# Selection of crystals of space group P4mm by Young's modulus

The target is a Young's modulus of 240.59 GPa, with a tolerance of 7.00 GPa. The candidates are 11 crystals of space group P4mm. The Young's modulus comes from MACE-MPA-0 calculations in MACE, one crystal at a time.

Earlier calculations provide these values of the volume per atom:

| candidate | volume per atom (Å³) |
|---|---|
| NaLiFe2As2 | 15.79 |
| TaAlCoRh | 13.90 |
| Co2Ni2PdPt3 | 13.44 |
| TiVCN | 9.38 |
| MnCdCoSi | 13.71 |
| MnCu3Sb2 | 17.00 |
| Al7NiPt2Ru4 | 13.61 |
| TiGaNiCu | 13.49 |
| NaLiFe2P2 | 15.14 |
| ZrNbPb2O6 | 14.67 |
| NaLiFe2Sb2 | 20.49 |

Earlier data on crystals of space group P4mm link the volume per atom to the Young's modulus. A larger volume per atom there mostly means a lower Young's modulus. This directs the search. The first run is for TiVCN. Its Young's modulus is 408.26 GPa. Above the target. The search turns to TiGaNiCu, whose volume per atom is 13.49 Å³, a larger value. Its result is 91.29 GPa. Too low. Co2Ni2PdPt3 is chosen next for its smaller volume per atom of 13.44 Å³. The result is 237.95 GPa. This crystal is the match. The search took three runs.